# Matching a target band gap among crystals that contain zinc

Which of 14 crystals that contain zinc has a band gap of 4.2 eV, within 0.1 eV? The band gap is calculated with HSE06@PBE in GPAW, one candidate at a time. Structural relaxation was done first, with r2SCAN, and the calculations here were run on the resulting structures. Below, the candidates are listed with their known mean atomic masses.

```json
[
  {"candidate": "ZnCd3S4 (Pm)", "mean atomic mass (u)": 66},
  {"candidate": "ZnSiAsP (Cc)", "mean atomic mass (u)": 50},
  {"candidate": "ZnPb3Se2S2 (P3m1)", "mean atomic mass (u)": 114},
  {"candidate": "ZnGeN2 (Pna2_1)", "mean atomic mass (u)": 42},
  {"candidate": "ZnSi2SnO6 (C2/c)", "mean atomic mass (u)": 34},
  {"candidate": "MgZn2CdTe4 (Cm)", "mean atomic mass (u)": 97},
  {"candidate": "Mg2Zn2Te3S (Pmm2)", "mean atomic mass (u)": 74},
  {"candidate": "Mg3ZnO4 (P-6m2)", "mean atomic mass (u)": 25},
  {"candidate": "Zn5CdTe6 (Cm)", "mean atomic mass (u)": 100},
  {"candidate": "Zn2CdSeS2 (P3m1)", "mean atomic mass (u)": 64},
  {"candidate": "Zn2SeS (R3m)", "mean atomic mass (u)": 60},
  {"candidate": "Zn3CdHg2S6 (P1)", "mean atomic mass (u)": 75},
  {"candidate": "Zn5SnTe6 (P3m1)", "mean atomic mass (u)": 101},
  {"candidate": "ZnSn2PbO6 (R3)", "mean atomic mass (u)": 61}
]
```

Earlier results for crystals that contain zinc show that those with a higher mean atomic mass mostly have a smaller band gap. This guides the choice of the next candidate.

The search begins with ZnSn2PbO6, whose band gap is 1.9 eV. Below the target. Next is Mg3ZnO4, with a mean atomic mass of 25 u, which is lower. The calculation gives 4.2 eV. This crystal is the one that was looked for, so the search stops here.